## Which of the crystals of three elements has the wanted longitudinal speed of sound?

Using PBEsol in VASP 6.6.1, I calculate the longitudinal speed of sound of one candidate at a time until one of 10 crystals of three elements reaches 6.321 km/s, within 0.100 km/s. Earlier calculations give the mean nearest-neighbour distance of each candidate, listed in the table below.

| candidate | structure | mean nearest-neighbour distance (Å) |
|---|---|---|
| TiTaRh6 | Fm-3m | 2.704 |
| YGaO3 | cubic perovskite | 2.053 |
| CsKCl2 | P4/mmm | 3.323 |
| HfV2B6 | R-3m | 1.941 |
| Ti4BeRu3 | Im-3m | 2.620 |
| Al2NiCu | P4/mmm | 2.498 |
| Ta2NbB6 | R-3m | 1.997 |
| Mg2AgSb | Heusler | 3.006 |
| K4ClF3 | Pm-3m | 2.826 |
| ScIn2N3 | P-3m1 | 2.284 |

Among crystals of three elements, a larger mean nearest-neighbour distance mostly goes with a lower longitudinal speed of sound, as earlier results show. This tells me which candidate to try. The first candidate is ScIn2N3. Its longitudinal speed of sound comes out as 6.816 km/s. Too high, so the next candidate should have a larger mean nearest-neighbour distance. I pick Al2NiCu, with 2.498 Å, which gives 6.405 km/s. So this is the crystal the search was after, and I stop here.